For MnFeCo2Ni (Fmm2), where does the net spin moment per atom hit 1.74 μB, to within 0.01 μB, as we vary the biaxial strain in the (001) plane? We find out with r2SCAN in VASP. Before any of this, the structures had been relaxed with a different method, PBEsol. Now, runs can be done at -2.4, -1.2, 0, +1.2 and +2.4 %, but not at any other setting.

Our opening run at +1.2 % yields 1.99 μB.

That is too high, and from a single run we can't tell which way to move, so the second run goes at +2.4 %. It gives 2.02 μB.

Wrong direction, so we turn around and try -1.2 %, which gives 1.81 μB.

From the last two runs, a straight line suggests about -2.4 %. So -2.4 % is next, being the nearest we have, and it comes out at 1.74 μB.

That result is within the tolerance, and the search ends.